Which of the crystals of space group P3m1 has the wanted maximum zone-centre phonon frequency without LO shift

We searched 13 crystals of space group P3m1 for one with a maximum zone-centre phonon frequency without LO shift of 299.91 cm⁻¹, within 20.00 cm⁻¹, computing the maximum zone-centre phonon frequency without LO shift of each candidate in turn with PBE in VASP. From earlier calculations, the candidates have the following values of mean nearest-neighbour distance.

| candidate | mean nearest-neighbour distance (Å) |
|---|---|
| InAgPCl | 2.4971 |
| Be2HgTe2S | 2.3655 |
| ZnHgSe2 | 2.5668 |
| CuAgCl2 | 2.3920 |
| MgZnPI | 2.4734 |
| Zn3HgTe2Se2 | 2.5971 |
| ZnHg2S3 | 2.4715 |
| CdGeBiN | 2.2079 |
| PdPtBiSb | 2.7932 |
| ZnSiSb2 | 2.6166 |
| Al3NiPt | 2.4864 |
| Al3Ga2InN6 | 1.9388 |
| CdSnSbN | 2.3403 |

Since crystals of space group P3m1 with a larger mean nearest-neighbour distance have mostly shown a lower maximum zone-centre phonon frequency without LO shift in earlier results, the candidates are chosen with this in mind.

The first candidate is Al3Ga2InN6, whose maximum zone-centre phonon frequency without LO shift comes out as 797.12 cm⁻¹.

Too high, so a larger mean nearest-neighbour distance was needed next. InAgPCl, with a mean nearest-neighbour distance of 2.4971 Å, yields 318.36 cm⁻¹.

This lies within the tolerance around the target of 299.91 cm⁻¹, so this crystal is the one sought, found after two runs.